Debye temperature of crystals with the antifluorite structure: screening for a target value

Task: among 11 crystals with the antifluorite structure, find one with a Debye temperature of 377.21 K ± 30.00 K. Candidates are calculated one by one with r2SCAN in VASP 6.6.1. Values of mean nearest-neighbour distance for the candidates are known from earlier calculations and are given in the following table.

```
candidate  mean nearest-neighbour distance (Å)
Al2Ir                                   2.5335
Mg2C                                    2.3446
Mg2Pb                                   2.9547
Ga2Pd                                   2.5637
Be2C                                    1.8741
Be2Ge                                   2.3208
Cu2Se                                   2.5021
K2O                                     2.7591
Mg2Ge                                   2.7519
Mg2Si                                   2.7400
Rb2Se                                   3.4867
```

In earlier results for crystals with the antifluorite structure, the Debye temperature is mostly lower where the mean nearest-neighbour distance is larger. This was taken as a guide for the search among crystals with the antifluorite structure.

1. The search begins with Mg2C, which gives 822.43 K.
2. Too high. Next is Mg2Ge, whose mean nearest-neighbour distance is larger (2.7519 Å). Result: 471.71 K.
3. From a straight line through the latest two points, a mean nearest-neighbour distance of about 2.8616 Å is expected. Mg2Pb (2.9547 Å) is calculated next: 261.23 K.
4. A straight line through the last two results puts the target at a mean nearest-neighbour distance of about 2.8430 Å. Of those left, K2O comes nearest (2.7591 Å) and gives 296.31 K.

No untried candidate lies between 2.7519 Å and 2.7591 Å in mean nearest-neighbour distance, which is the range indicated for the wanted crystal by the results and the search rule. The search was therefore stopped after four runs. Closest value recorded: 296.31 K, for K2O.